Which of 13 crystals of space group Fm-3m has a formation energy of −2.8367 eV/atom, within 0.0800 eV/atom? We calculated the formation energy one candidate at a time with SevenNet-0+D3(BJ) in SevenNet. The volume per atom of every candidate is available from earlier calculations and is collected here.

\begin{tabular}{lr}
\hline
candidate & volume per atom (Å³) \\
\hline
Cs2InAgBr6 & 33.9 \\
NaScTi2O6 & 11.1 \\
Ba2TiSnO6 & 13.6 \\
Cs2PdF6 & 20.2 \\
Cs2AlInCl6 & 30.7 \\
Cs2InAgCl6 & 29.2 \\
Cs2PtI6 & 40.3 \\
Sr2TaAlO6 & 11.9 \\
Ba2TaAsO6 & 14.4 \\
Rb2PdF6 & 17.6 \\
Ba2ScNbO6 & 14.2 \\
BaSrZr2O6 & 14.9 \\
Ba2ZrHfO6 & 14.9 \\
\hline
\end{tabular}

For crystals of space group Fm-3m, earlier results show a higher formation energy mostly where the volume per atom is larger, so this trend guides the search.

1. We started with Rb2PdF6, which gives −2.1092 eV/atom.
2. This is too high, so we turned to a crystal with a smaller volume per atom: NaScTi2O6, whose volume per atom is 11.1 Å³, gives −2.7951 eV/atom.

This is within the tolerance, so the crystal sought has been found after two runs.